Selecting from crystals that contain selenium by minimum direct gap

Which of 14 crystals that contain selenium has a minimum direct gap of 1.6 eV within 0.1 eV? The minimum direct gap is calculated with r2SCAN+D4 in the unnamed plane-wave code, one candidate at a time.

The volume per atom of each candidate, known from earlier calculations, is listed below.

| candidate | volume per atom (Å³) |
|---|---|
| MgSbSe3 (R-3) | 26.81 |
| Zn2SeS (I-42d) | 20.85 |
| Ga3InSe4 (P2_1/m) | 25.95 |
| Bi3SbTe3Se3 (R3m) | 31.57 |
| Ga3InTeSe3 (P3m1) | 27.34 |
| Mg3Zn2CdSe3S3 (P31m) | 23.44 |
| GaInSe2 (P6_3mc) | 27.21 |
| ZnSe (R3m) | 22.49 |
| ZnBe3TeSe2S (Cm) | 18.90 |
| In2Se2S (Imm2) | 28.34 |
| Mg5SeS4 (R3m) | 23.15 |
| Ba4Cu2Se3O3 (Cm) | 23.43 |
| In2SeS (P-3m1) | 28.26 |
| GaInSeS (P-6m2) | 25.56 |

For crystals that contain selenium, earlier results indicate that the minimum direct gap is mostly smaller where the volume per atom is larger. This guides the choice.

The first candidate, Zn2SeS, gives 2.3 eV. Too high. The next candidate has a larger volume per atom: Mg3Zn2CdSe3S3, at 23.44 Å³, gives 2.4 eV. The result for Mg3Zn2CdSe3S3 runs against the rule of thumb and lies further from the target, so more than the volume per atom matters. We continue. Being too high, the result calls for a larger volume per atom. MgSbSe3, with 26.81 Å³, gives 1.6 eV. This result is within tolerance of the target, so this is the crystal sought.